# Crystals that contain gallium: picking a crystal by its minimum direct gap

Among 12 crystals that contain gallium, you look for a minimum direct gap of 0.5 eV, with a tolerance of 0.1 eV. The calculations run one by one in VASP 6.6.1 with rVV10. The crystal structures were relaxed with r2SCAN before these calculations. For each candidate you already know the mean atomic mass, as listed here.

```
candidate   structure  mean atomic mass (u)
Ga3AlAs4         Amm2                  67.0
AlGa2Sb3         Imm2                  88.6
Sc2AlGaO6       P-6m2                  28.3
Ga4AsP3          P3m1                  55.8
GaInCdO4          R3m                  51.6
GaCuO2           R-3m                  41.3
Al2GaIn2N5        R3m                  42.3
Al2GaIn2P5        R3m                  50.8
MgGaInO4          R3m                  39.0
ScGaO3             Cm                  32.5
Ga2InP3         I-4m2                  57.9
AlGa3P4          Amm2                  45.0
```

Past results for crystals that contain gallium guide the search. In these crystals a higher mean atomic mass mostly means a smaller minimum direct gap.

You start with AlGa3P4, which gives 1.6 eV.

Too high, so you choose Ga3AlAs4, whose mean atomic mass is higher at 67.0 u. The calculation gives 0.5 eV.

The value is close enough to 0.5 eV, so this crystal is the answer.